Finding the share of Sc replaced by Ga that gives ScN (zinc blende) a chosen density

For ScN (zinc blende) I look for the share of Sc replaced by Ga at which the density comes to 6.10 g/cm³, within 0.10 g/cm³, using r2SCAN calculations in VASP. My calculations are limited to the following settings: 0, 25, 62.5, 75 and 100 %.

I begin at 75 %, which gives 5.28 g/cm³. The result lies below the target, and a second run is needed to find the direction. At 25 % it comes out at 3.93 g/cm³.

Since the last step took me further from the target, I go to 100 % on the other side. There I get 6.08 g/cm³. That is within the tolerance, so I stop here.

The next table gathers the runs described so far, listed in the order I ran them.

| share replaced (%) | density (g/cm³) |
|---|---|
| 75 | 5.28 |
| 25 | 3.93 |
| 100 | 6.08 |